Search over share of Cl replaced by F for a target density of LiCl (rock salt)

At which share of Cl replaced by F does the density of LiCl (rock salt) come to 2.24 g/cm³, to within 0.03 g/cm³? Calculations with LAK in VASP are used to find out. Only the settings 0, 25, 50, 75 and 100 % can be run.

Run 1 at 100 % gives 2.73 g/cm³.

Run 1 was made at an extreme setting. Its result exceeds the target, which leaves the settings on one side as the only candidates. 50 % follows and yields 2.23 g/cm³.

This is within the tolerance, and the search ends.

By interpolation between the calculated points, exactly 2.24 g/cm³ corresponds to roughly 51.0 %.